The search covers 10 crystals of 5 elements. The target is a formation energy of -2.97 eV/atom with a tolerance of 0.10 eV/atom, and each candidate is calculated singly with vdW-DF-C09 in SIESTA 5.4.2. For each candidate the mean atomic mass is known in advance, as listed below.

```
candidate        structure  mean atomic mass (u)
Ca3LaTaAl3O12         Amm2                    36
Al4Cu2AsPSe4          C222                    55
ZnCu2GeTe2Se2           P1                    85
VWTe2SeS              P3m1                   100
SrTiSnPbO6          P4/mmm                    56
Al8CoNiRh2Ru4         Cmmm                    59
Li2ZnGeTe2Se2           P1                    71
BaZrAl4SiGe3            Pm                    58
Al2Ga2In4Sb3As5         Cm                    87
BaZrAl4Si3Ge            Pm                    49
```

Among crystals of 5 elements, the mean atomic mass and the formation energy mostly rise together, according to earlier results. The search uses this relation. The first candidate is Al2Ga2In4Sb3As5. Its formation energy comes out as -0.19 eV/atom. The target lies below this value. The next crystal should have a lower mean atomic mass, and Ca3LaTaAl3O12, at 36 u, is chosen. Its result is -3.41 eV/atom. Drawing a straight line through the two latest results gives a mean atomic mass of roughly 43 u. Among those left, BaZrAl4Si3Ge lies nearest, at 49 u. It yields -0.25 eV/atom. The search ends without a match. The results so far and the rule that guided the search put the mean atomic mass of the wanted crystal between 36 u and 49 u. None of the untried candidates falls in that range. The closest result was that of Ca3LaTaAl3O12, at -3.41 eV/atom.